## Finding a crystal with a wanted transverse speed of sound among crystals with the half-Heusler structure

I searched 10 crystals with the half-Heusler structure for a transverse speed of sound of 3.7 km/s, allowing 0.1 km/s. The calculations were made with PBEsol in ABINIT 10.8.3, one candidate after another.

For each candidate, the mean nearest-neighbour distance has been calculated previously and is given in the following table.

```
candidate  mean nearest-neighbour distance (Å)
HfNiSi                                    2.48
TiCoAs                                    2.40
YPtBi                                     2.88
ZrCoAs                                    2.50
TiCoBi                                    2.58
HfPtGe                                    2.64
YNiBi                                     2.77
ZrPtGe                                    2.66
YPdBi                                     2.87
HfNiGe                                    2.51
```

Among crystals with the half-Heusler structure, a larger mean nearest-neighbour distance has mostly gone together with a lower transverse speed of sound in earlier results, and this guided the search. The first calculation, for TiCoBi, gave 2.4 km/s. Since this falls short of the target, I turned to a crystal with a smaller mean nearest-neighbour distance, namely TiCoAs (2.40 Å), and obtained 3.7 km/s. That result identifies the crystal I was looking for, and no further candidates were examined.